Finding the strain along [0001] under uniaxial stress at which NaInO2 (R-3m) reaches a wanted phonon-limited electron mobility at 300 K along the stress

At which strain along [0001] under uniaxial stress does the phonon-limited electron mobility at 300 K along the stress of NaInO2 (R-3m) reach 155.1 cm²/(V s), within 1.0 cm²/(V s)? We answer this with PBEsol calculations in Quantum ESPRESSO. The mobility also draws on other calculations: HSE06 bands from VASP, and GGA electron–phonon couplings from Quantum ESPRESSO. Runs can be performed at -2.25, -1.5, -0.75 and 0 %, but not at any intermediate setting.

The first calculation, at 0 %, yields 148.2 cm²/(V s). A value that is too low at an end setting leaves only one direction open. Moving that way, we try -1.5 % next and find 160.6 cm²/(V s). A straight line through the last two runs reaches the target at about -0.83 %. The nearest available setting, -0.75 %, gives 154.6 cm²/(V s). This is within the tolerance, so the search ends here after three runs.